This search examines 10 crystals of space group I4_1/amd for a volume per atom of 18.9 Å³, with a tolerance of 0.7 Å³. Each candidate is calculated individually with r2SCAN, using VASP. As a basis for the selection, the table lists the previously known mean atomic mass of each candidate.

```
candidate  mean atomic mass (u)
Te                          128
SnO2                         50
As2S                         61
As2Se                        76
As2Te                        92
Si                           28
Rb                           85
Sb                          122
Cu                           64
Ag                          108
```

Since earlier results for crystals of space group I4_1/amd show a larger volume per atom mostly where the mean atomic mass is higher, the candidates are chosen with this in view.

Sb is calculated first. Its volume per atom is 29.1 Å³. As the result exceeds the target, the next candidate should have a lower mean atomic mass. Ag, at 108 u, is chosen and yields 19.1 Å³. This crystal therefore meets the target of 18.9 Å³, and the search concludes after two runs.